This memo records a search among 12 point defects in crystals that contain niobium for a defect formation energy of 4.9 eV within 0.2 eV, calculating one candidate at a time with SevenNet-l3i5 in SevenNet.

Candidate outward shifts of the neighbours from earlier calculations are tabulated below.

| candidate | crystal structure | defect | mean outward shift of neighbours (Å) |
|---|---|---|---|
| Ti3NbO8 | Cmmm | Ti vacancy (site 2 of 2), cell of 23 atoms | 0.15 |
| K3TaNb2O9 | P4mm | O vacancy (site 3 of 6), cell of 29 atoms | 0.09 |
| TaNbRu6 | C2/m | Ru vacancy (next to 1 Nb, 8 Ru and 3 Ta), cell of 31 atoms | −0.07 |
| NbVCN | P3m1 | Nb vacancy, −1.5% biaxial strain in the (0001) plane, cell of 35 atoms | 0.00 |
| NbN | WC type | N vacancy, cell of 35 atoms | 0.05 |
| Ti2NbCN2 | Amm2 | Ti vacancy (site 1 of 4), cell of 23 atoms | 0.08 |
| KNbO3 | P4mm | O vacancy (next to 1 Nb), cell of 29 atoms | 0.32 |
| TaNb2SiC4 | P3m1 | Ta vacancy, cell of 31 atoms | 0.08 |
| Ba3MgNb2O9 | P-3m1 | O vacancy (next to 1 Mg and 1 Nb), cell of 29 atoms | 0.17 |
| TaNbO5 | Pmm2 | O vacancy (site 2 of 7), cell of 27 atoms | 0.07 |
| TiNbSi4 | Amm2 | Ti-on-Nb antisite, cell of 30 atoms | −0.02 |
| TiNb2Al9 | C2/m | Ti-on-Nb antisite, cell of 24 atoms | −0.01 |

Guide for point defects in crystals that contain niobium: a larger outward shift of the neighbours mostly means a higher defect formation energy, according to earlier results.

Candidate 1: the Ru vacancy in TaNbRu6. Result: 1.5 eV. Since the value falls short of the target, the O vacancy in TaNbO5 is chosen next for its larger outward shift of the neighbours of 0.07 Å. Result: 4.9 eV. This crystal is the one sought. The search is complete.